Which pressure brings the Fermi velocity of LiGa2Ir (Heusler) to 8.48 ×10⁵ m/s, within 0.03 ×10⁵ m/s? The answer is sought with PBEsol in VASP 6.6.1. Calculations are available only at the following settings: 0, 3, 6, 9 and 12 GPa.

We start at 0 GPa and obtain 8.16 ×10⁵ m/s.

The opening run took the outermost setting and fell short of the target. This leaves a single direction open. Moving to 6 GPa gives 8.48 ×10⁵ m/s. That falls within the tolerance, which ends the search. It took two runs in total.